Finding the biaxial strain in the (110) plane for a set minimum direct gap in ZnGeP2 (I-42d)

Here, PBEsol calculations in VASP 6.6.1 locate the biaxial strain in the (110) plane that gives ZnGeP2 (I-42d) a minimum direct gap of 1.11 eV to within 0.01 eV. Runs are possible at -1.5, -1, -0.5 and 0 % only.

At 0 %, the first calculation gives 1.25 eV. The first result, from a setting at the end of the range, lies above the target. The remaining settings all lie on one side, and the search picks −1 % from them. This run returns 1.11 eV. This meets the target of 1.11 eV within the tolerance, so no further run follows.